# Screening crystals of space group R3m that contain selenium for a chosen effective hole mass

Task: find which of 12 crystals of space group R3m that contain selenium had an effective hole mass of 0.084 mₑ, within 0.020 mₑ. The effective hole mass was calculated with mBJ in VASP, one candidate at a time. Geometry: relaxed with PBEsol prior to the calculations recorded here. Earlier calculations had given the minimum direct gap for every candidate. These values are listed below.

| candidate | minimum direct gap (eV) |
|---|---|
| Zn4CdSeS4 | 2.971 |
| ScAgSe2 | 2.126 |
| ZnPbSeS | 1.599 |
| GePbSeS | 0.537 |
| MgZn4SeS4 | 3.156 |
| CdPb3Se3S | 1.107 |
| Ge4PbTe2Se3 | 0.533 |
| MgZn3SeS3 | 3.165 |
| Cd5Se2S3 | 2.121 |
| Mg2Zn3SeS4 | 3.298 |
| Mg4Zn4Se3S5 | 3.347 |
| ZnSe | 2.894 |

Previous results for crystals of space group R3m that contain selenium had shown that the effective hole mass was mostly larger where the minimum direct gap was larger. This was used to pick candidates. A first calculation on Zn4CdSeS4 gave an effective hole mass of 0.561 mₑ. Result too high. Moved to a smaller minimum direct gap with GePbSeS (0.537 eV): 0.121 mₑ. To bring the value down toward the target, a smaller minimum direct gap was tried: Ge4PbTe2Se3, at 0.533 eV, which gave 0.085 mₑ. The value fell within the tolerance, so the search ended with this crystal.